**Target mean nearest-neighbour distance within a set of crystals that contain calcium**

This report tracks a search among 10 crystals that contain calcium for a mean nearest-neighbour distance of 2.702 Å within 0.040 Å, using PET-MAD-S 1.6+D3(BJ) in UPET, one candidate per run.

For guidance, the table gives the mean atomic mass of every candidate, already known.

| candidate | structure | mean atomic mass (u) |
|---|---|---|
| CaO2 | I4/mmm | 24 |
| Ca2NCl | P-3m1 | 32 |
| Ca3PbI8 | P-3m1 | 112 |
| CaMoN2 | P6_3/mmc | 41 |
| CaCl2O4 | Ccce | 25 |
| Ca2CdSnCl8 | P4mm | 50 |
| CaNb2O6 | Pbcn | 36 |
| Rb2Ca2BrCl5 | Cmmm | 51 |
| Ca3In2N4 | C2/c | 45 |
| SrCaTi2O6 | I-42m | 32 |

Among crystals that contain calcium, a higher mean atomic mass has mostly gone with a larger mean nearest-neighbour distance in earlier results, and the choice follows this.

The first calculation, for Rb2Ca2BrCl5, gives 2.879 Å. Since the value is too high, we pick Ca3In2N4, whose mean atomic mass is lower at 45 u. The result is 2.239 Å. The last two results, joined by a straight line, point to a mean atomic mass near 49 u. Among those left, Ca2CdSnCl8 at 50 u is closest, and it gives 2.695 Å. That matches the target of 2.702 Å, so this crystal is the one sought. The search ends after three runs.